Finding the biaxial strain in the (010) plane that gives AlGaIn2O6 (Cm) the wanted band gap

Goal: find the biaxial strain in the (010) plane at which the band gap of AlGaIn2O6 (Cm) is 1.71 eV, give or take 0.01 eV. The calculations are done with PBEsol in VASP. The available settings are -0.5, 0, +0.5 and +1 %, and no others can be run.

The first run, at 0 %, gives 1.80 eV. The value is too high, but one run does not show the direction. We try −0.5 % next and get 1.82 eV. Moving the other way, the run at +0.5 % gives 1.76 eV. The last two runs, joined by a straight line, point to about +1.33 %. So we take +1 %, the closest available setting, which gives 1.70 eV. That lands within the tolerance, so we are done after four runs.